# Screening crystals of three elements by elastic constant C33

For 13 crystals of three elements, PET-OMat-S calculations in UPET determine the elastic constant C33 one crystal at a time until one matches 244 GPa within 10 GPa.

From earlier calculations, the mean nearest-neighbour distance of every candidate is known:

```
candidate  structure  mean nearest-neighbour distance (Å)
Ta2Si3C5         R3m                               1.9578
Al3Cu2Ir      P4/mmm                               2.5895
PdPtSn2        P-3m1                               2.7655
Sr2PH           P3m1                               2.7213
NiCu3Ru         I4mm                               2.5220
TiMoSi2         R-3m                               2.5131
Co2AgRh         P3m1                               2.5207
CrMoO6        P4/mmm                               1.8798
HfPdTe4        P-3m1                               2.8041
Ti2AlCu       I4/mmm                               2.7667
ErSbO4         I-4m2                               2.0335
Ga6PN5          P3m1                               1.9998
Al3CoNi          R3m                               2.5146
```

Earlier results for crystals of three elements show that those with a larger mean nearest-neighbour distance mostly have a lower elastic constant C33. This guides the choice among the candidates.

1. The first candidate is Ti2AlCu, with an elastic constant C33 of 157 GPa.
2. Since the value is too low, we move to a smaller mean nearest-neighbour distance and calculate Co2AgRh (2.5207 Å), which yields 263 GPa.
3. From a straight line through the last two points, the target lies at a mean nearest-neighbour distance near 2.5648 Å. The nearest remaining crystal, Al3Cu2Ir at 2.5895 Å, returns 196 GPa.
4. A straight line through the last two results puts the target at a mean nearest-neighbour distance of about 2.5402 Å. Among the remaining candidates, NiCu3Ru comes nearest (2.5220 Å), and it gives 209 GPa.

The results so far and the search rule suggest that the wanted crystal should have a mean nearest-neighbour distance between 2.5207 Å and 2.5220 Å. No untried candidate falls in this range, so the search stops here. Across four runs, the closest value is 263 GPa, for Co2AgRh.